## Searching point defects in crystals that contain carbon for a target defect formation energy

Which of 14 point defects in crystals that contain carbon has a defect formation energy of 2.226 eV, within 0.200 eV? We calculate the defect formation energy for one candidate at a time, with SevenNet-0 in SevenNet 0.13.0. Past calculations have worked out the outward shift of the neighbours for each of these crystals. The table below collects them.

```
candidate   crystal structure                                                                 defect  mean outward shift of neighbours (Å)
Hf5CN4                   R-3m                              N vacancy (site 1 of 2), cell of 29 atoms                                  0.02
Si11C                      Cm                            Si vacancy (site 2 of 11), cell of 35 atoms                                 -0.13
Ti6AlInC2              P4/mmm                             Ti vacancy (site 2 of 3), cell of 29 atoms                                 -0.01
Ti2Nb2CN3                Cmmm                    N vacancy (next to 2 Nb and 4 Ti), cell of 31 atoms                                  0.07
Hf2Si3C5                 P3m1                             Si vacancy (site 3 of 3), cell of 29 atoms                                  0.26
Hf3TiC3N                  R3m                              C vacancy (site 2 of 3), cell of 31 atoms                                  0.11
Ta2WMoC4                 Amm2                             Ta vacancy (site 1 of 2), cell of 23 atoms                                  0.08
HfNb2CN2                P-3m1                                           Hf vacancy, cell of 23 atoms                                  0.11
SiC                  wurtzite  C vacancy, +1.5% biaxial strain in the (0001) plane, cell of 35 atoms                                  0.04
Ga3InC3                 P-6m2                                    Ga-on-In antisite, cell of 28 atoms                                 -0.12
NbWC2                   P-6m2                                            W vacancy, cell of 31 atoms                                  0.01
Hf4TiC2N3                 R3m                      Ti-on-Hf antisite (site 1 of 4), cell of 30 atoms                                 -0.03
Si3Ge2SnC2               P3m1                    C vacancy (next to 3 Si and 1 Sn), cell of 31 atoms                                  0.11
ZrHfAl4C5                 R3m                             Al vacancy (site 4 of 4), cell of 32 atoms                                  0.14
```

Earlier results give a useful hint, at least for point defects in crystals that contain carbon. The outward shifts of the neighbours and defect formation energies mostly move together. So a candidate with a larger outward shift of the neighbours likely has a higher defect formation energy.

First up is the Al vacancy in ZrHfAl4C5, with a defect formation energy of 4.786 eV. Too high. The N vacancy in Hf5CN4 has a smaller outward shift of the neighbours, namely 0.02 Å, so it comes next. It gives 3.516 eV. A linear estimate points to an outward shift of the neighbours near -0.10 Å. The nearest remaining candidate is the Ga-on-In antisite in Ga3InC3, with -0.12 Å. Its result is -0.575 eV. A straight line through the last two results puts the target at an outward shift of the neighbours of about -0.02 Å. Of the crystals left, the Ti-on-Hf antisite in Hf4TiC2N3 comes closest, at -0.03 Å. It gives 0.323 eV. That falls short. Next is the W vacancy in NbWC2, whose outward shift of the neighbours is larger at 0.01 Å. The calculation yields 1.993 eV. So the search comes up empty. The wanted outward shift of the neighbours should sit between 0.01 Å and 0.02 Å. That follows from the results so far and from the rule that guided the search. But none of the remaining candidates lies in that range. The closest was the W vacancy in NbWC2, with 1.993 eV.